Runs with rVV10 in the unnamed plane-wave code are used to find the pressure at which CO2 (Cmce) has a band gap of 6.359 eV, to within 0.010 eV. Calculations are available only at the following settings: 0, 0.5, 1 and 2 GPa.

Starting at 0 GPa, the result is 6.240 eV. The first run was made at a setting at one end of the range, and its value was too low, so only settings on one side remain. The next run therefore uses 1 GPa, which gives 6.317 eV. A linear estimate based on the last two runs gives about 1.55 GPa. Taking the nearest available setting, 2 GPa, the result is 6.385 eV. Between the adjacent settings 1 GPa and 2 GPa the result passes through the target of 6.359 eV, but neither value is within the tolerance, so no setting is found. Of the two, 2 GPa comes closest, at 6.385 eV. By linear interpolation the target corresponds to approximately 1.62 GPa.